The search covers 12 crystals that contain platinum, with the aim of finding a volume per atom of 11.7 Å³ (tolerance 0.1 Å³). Candidates were calculated one after another with EAM in LAMMPS. The candidates and their known values of mean atomic mass are given in the table below.

```
candidate            mean atomic mass (u)
AgPt3 (I4/mmm)                      173.3
PdPt4 (R-3m)                        177.3
NiCu8Ag6Pt (Pm)                      88.1
CoNi12PdPt2 (Fmm2)                   78.7
AlCo4Ni2Pt (R-3m)                    71.9
NiCu9Pt2 (P4/mmm)                    85.1
PdPt3 (Cmmm)                        172.9
Cu2Pt (CdI2 type)                   107.4
Fe2Co3Cu2Pt7 (P4mm)                 127.2
Fe4Ni3Pt (P4/mmm)                    74.3
Fe2CoNi8Pt (Amm2)                    69.6
Fe3Co4Pd4Pt (Pmm2)                   85.3
```

Among crystals that contain platinum, a higher mean atomic mass has mostly gone with a larger volume per atom in earlier results, and the selection was made accordingly. First, PdPt4 was calculated. The result is 14.9 Å³. Since the value exceeds the target, Fe3Co4Pd4Pt was taken next because of its lower mean atomic mass of 85.3 u. The result is 12.9 Å³. The value lies above the target. Fe2CoNi8Pt, whose mean atomic mass is lower at 69.6 u, was calculated next and gives 11.1 Å³. Connecting the last two results by a straight line gives a mean atomic mass of about 74.8 u for the target. The next candidate, Fe4Ni3Pt (74.3 u), gives 11.5 Å³. The result is too low. The next candidate, CoNi12PdPt2, has a higher mean atomic mass (78.7 u) and gives 11.4 Å³. CoNi12PdPt2 moved the result away from the target. The mean atomic mass thus does not fully govern the outcome, and the search was continued. To raise the result, a candidate with a higher mean atomic mass was selected: NiCu9Pt2, with 85.1 u. It gives 11.7 Å³. With this result within the tolerance, the search is complete. It required six runs.